The target was a volume per atom of 31.09 Å³ for BiSbTe2S (R3m), with a tolerance of 0.06 Å³, and the setting to find was the biaxial strain in the (0001) plane. All runs used PET-MAD-S 1.6+D3(BJ) in UPET 0.3.1. I was limited to runs at -2, -1, 0, +1 and +2 %, so no intermediate settings were tried.

The first run, at 0 %, gave 30.53 Å³. The result so far was too low, and stretching a crystal usually gives it more volume. That pointed to +1 % as the next setting, which gave 30.82 Å³. Drawing a straight line through the last two results put the target at roughly +1.9 %, so I ran the closest available setting, +2 %. It gave 31.06 Å³. That was within the tolerance of the target, so the search stopped there.